Crystals that contain sodium: picking one by its volume per atom

We search 11 crystals that contain sodium for a volume per atom of 28.99 Å³, within 0.80 Å³, calculating one candidate at a time with TPSS in VASP.

We start with what we have, the mean atomic mass of every candidate:

| candidate | mean atomic mass (u) |
|---|---|
| Na2BrCl (P4/mmm) | 40 |
| Rb2NaAlF6 (Fm-3m) | 33 |
| NaLiTa2Se6 (Cmmm) | 87 |
| NaCu3O2 (R-3m) | 41 |
| NaI (rock salt) | 75 |
| NaCl (rock salt) | 29 |
| Na2MgPb (P6_3/mmc) | 69 |
| Na4IBr3 (Pm-3m) | 57 |
| NaI (CsCl type) | 75 |
| CsNaPdI2Br4 (I-4m2) | 93 |
| NaLiCl2 (P4/mmm) | 25 |

If we look at earlier results for crystals that contain sodium, a higher mean atomic mass mostly comes with a larger volume per atom. We choose the next candidate with that in mind. We start with NaCl, and its volume per atom comes out at 22.94 Å³. The result is below the target, so we go for a higher mean atomic mass. With Na4IBr3, at 57 u, we get 29.34 Å³. Here we find it: this is the crystal we are after.